Exercise: which of 12 crystals that contain oxygen has a longitudinal speed of sound of 3.809 km/s, within 0.200 km/s? The longitudinal speed of sound is calculated with r2SCAN in VASP 6.6.1, one candidate at a time.

We already know the volume per atom of every candidate from earlier calculations. The values are as follows.

| candidate | structure | volume per atom (Å³) |
|---|---|---|
| LaO | rock salt | 17.00 |
| AlGaO3 | cubic perovskite | 9.52 |
| Ba2WMoO6 | Fm-3m | 13.55 |
| CaTiO3 | cubic perovskite | 11.49 |
| YO | rock salt | 13.79 |
| Ba2ZrTiO6 | P4mm | 14.06 |
| KLaHf2O6 | P4/mmm | 13.70 |
| Ba3SnO | Pm-3m | 32.64 |
| NbAlO4 | P2/c | 10.02 |
| CsSbO3 | cubic perovskite | 14.14 |
| SnO | rock salt | 16.18 |
| LaCuO3 | cubic perovskite | 11.35 |

What do earlier results tell us? For crystals that contain oxygen, the longitudinal speed of sound is mostly lower when the volume per atom is larger. We pick candidates with this in mind.

1. The search begins with KLaHf2O6, which gives 6.455 km/s.
2. This is too high. So we pick a crystal with a larger volume per atom: LaO, with 17.00 Å³. It gives 5.467 km/s.
3. We are too high. A crystal with a larger volume per atom should help. Ba3SnO has 32.64 Å³ and gives 3.744 km/s.

The search ends here, since this crystal is the one we looked for.